Question: at which strain along [100] under uniaxial stress does the mean nearest-neighbour distance of NbW3Se8 (Pmm2) come to 2.530 Å, within 0.001 Å? I answer it with r2SCAN+D3(BJ) calculations in VASP 6.6.1. I can only run the calculation at -3, -2, -1 and 0 %.

Starting point 0 %. Result: 2.537 Å. I need to correct a value that is too high. Given that stretching a crystal usually moves its atoms apart, the setting to try is -2 %. It yields 2.530 Å. This is close enough to 2.530 Å. The search ends after two runs.